**Mean nearest-neighbour distance of Mg3ZnO4 (P4/mmm) as a function of biaxial strain in the (001) plane**

At what biaxial strain in the (001) plane is the mean nearest-neighbour distance of Mg3ZnO4 (P4/mmm) equal to 2.1050 Å, within 0.0030 Å? PW91 calculations in SIESTA give the answer. Calculations can be done at -2.4, -1.6, -0.8 and 0 % and at no other setting.

The first run, at 0 %, gives 2.1316 Å. So far the result is too high. Because stretching a crystal usually moves its atoms apart, the search moves to −1.6 %, which gives 2.1113 Å. A linear estimate from the last two runs puts the target near −2.10 %. The closest setting, −2.4 %, gives 2.0941 Å. The search ends without a match. The target of 2.1050 Å falls between the results for −2.4 % and −1.6 %, which are adjacent settings, and both miss the tolerance. −1.6 % comes closest at 2.1113 Å. Linear interpolation puts the target near −1.89 %.

The table below lists all runs in the order they were made.

\begin{tabular}{lr}
\hline
strain (\%) & mean nearest-neighbour distance (Å) \\
\hline
0 & 2.1316 \\
-1.6 & 2.1113 \\
-2.4 & 2.0941 \\
\hline
\end{tabular}